Screening crystals that contain oxygen for a chosen effective electron mass

Task: among 12 crystals that contain oxygen, find one whose effective electron mass is 0.350 mₑ, within 0.010 mₑ. Candidates are computed one after another. We use PBE+D3 in Quantum ESPRESSO. The crystal structures were relaxed beforehand with PBE. Each candidate's band gap was calculated before. The values are listed here.

| candidate | structure | band gap (eV) |
|---|---|---|
| KBiO2 | R-3m | 0.948 |
| KNa7B4O10 | P1 | 3.668 |
| Cs6IClO2 | P-6m2 | 1.661 |
| AlInO3 | R3c | 2.289 |
| SnCO4 | I-4 | 2.635 |
| Cs3IO | P6_3/mmc | 1.550 |
| Ge2N2O | Cmc2_1 | 2.471 |
| Cs3ClO | P6_3/mmc | 1.778 |
| InGaZnO4 | R3m | 1.135 |
| SiO2 | C222_1 | 5.561 |
| LiSiNO | Pca2_1 | 5.325 |
| Na7AgB4O10 | P1 | 2.691 |

The choice rests on earlier results for crystals that contain oxygen. There, a larger band gap mostly comes with a larger effective electron mass.

The first candidate is Cs6IClO2. Its effective electron mass comes out as 0.369 mₑ.

The value is too high. We choose Cs3IO, whose band gap is smaller, at 1.550 eV. It returns 0.343 mₑ.

This crystal fits. The search is complete after two runs.